### Finding a chosen band gap among crystals of space group Cm

The aim is to find, among 10 crystals of space group Cm, a crystal whose band gap is 0.9 eV, to within 0.1 eV. Candidates are calculated one after the other using AM05 in Quantum ESPRESSO. All calculations start from structures that had already been relaxed with PBEsol. To guide the choice, the mean atomic mass is known for all candidates:

```
candidate     mean atomic mass (u)
AlGa5N6                         38
AlGa5P6                         47
Si8Ge5C3                        39
ScAl2GaN4                       28
Mg2ZnHgTe2S2                    79
La4Se3SO4                       74
Al5Sb2As2P                      56
Al3InCd2O8                      39
Zn3HgTe2S2                      90
AlGa5As6                        69
```

Earlier results for crystals of space group Cm show that those with a higher mean atomic mass mostly have a smaller band gap, which helps guide the choice.

First up is AlGa5N6, with a result of 2.2 eV.

That is too high, so the next candidate has a higher mean atomic mass: AlGa5As6, with 69 u. It gives 0.6 eV.

Drawing a straight line through the two latest results, the target should lie near a mean atomic mass of 63 u. The closest remaining candidate is Al5Sb2As2P (56 u), which yields 0.8 eV.

This crystal is within the tolerance, and the search is complete.